In this part we want to find the biaxial strain in the (001) plane at which the volume per atom of ZrNbVN3 (Imm2) reaches 10.733 Å³, within 0.010 Å³. To answer this we ran calculations with MACE-MPA-0 in MACE 0.3.16. Only the settings -2.4, -1.6, -0.8 and 0 % were possible for the runs.

We started at 0 % and got 10.814 Å³. Since stretching a crystal usually gives it more volume and our value was too high, it made sense to try -1.6 % next. That run gave 10.647 Å³. A linear estimate based on the last two runs gives about -0.78 %. We ran -0.8 %, as close to that as possible, and obtained 10.731 Å³. This is close enough to 10.733 Å³, and we are done after three runs.